# What pressure gives W6Mo (C2/m) the lattice parameter b we want?

At which pressure does the lattice parameter b of W6Mo (C2/m) reach 4.48 Å, give or take 0.01 Å? Calculations with PET-MAD-S 1.6 in UPET can answer that. Only 0, 3, 6 and 12 GPa are available as settings for the runs.

The search opens at 6 GPa, with a result of 4.44 Å.

The value so far is too low. Since pressure usually shortens the lattice parameters, the next setting to try is 0 GPa, which gives 4.48 Å. That is within the tolerance, so the search ends here after two runs.